The aim is to find the biaxial strain in the (001) plane at which SrS (rock salt) has a minimum direct gap of 2.778 eV (within 0.006 eV), using PBEsol calculations carried out with VASP 6.6.1. At -1.5, -0.75, 0, +0.75 and +1.5 %, and at no other setting, runs could be performed.

The search begins at 0 %, where the result is 2.760 eV.

One value that is too low does not indicate how the setting should change, so −1.5 % is tried next and gives 2.672 eV.

Since the result moved the wrong way, +0.75 % is tried next, which lies on the other side and gives 2.776 eV.

This lies within the tolerance, so the search ends here.

All runs described above are listed below in the order in which they were made.

| strain (%) | minimum direct gap (eV) |
|---|---|
| 0 | 2.760 |
| −1.5 | 2.672 |
| 0.75 | 2.776 |